Biaxial strain in the (001) plane as a means to set the mean nearest-neighbour distance of LiAlO2 (P4_12_12)

This section finds the biaxial strain in the (001) plane at which LiAlO2 (P4_12_12) has a mean nearest-neighbour distance of 1.7927 Å, within 0.0005 Å. The runs use PET-MAD-S 1.6+D3(BJ) in UPET 0.3.1. Runs are available only at -1.6, -0.8, 0, +0.8 and +1.6 %.

The first run, at -0.8 %, gives 1.7917 Å. The next run uses +0.8 % and gives 1.7968 Å. This choice follows from the last result, which was too low, and from the fact that stretching a crystal usually moves its atoms apart. The target lies between the results at -0.8 % and +0.8 %. So the next run is at 0 %, between the two. It gives 1.7941 Å. The best available setting is -0.8 %, with 1.7917 Å. It is not within the tolerance of the target, 1.7927 Å. The target falls between the results of the neighbouring settings -0.8 % and 0 %. Interpolating linearly between them gives about -0.47 %.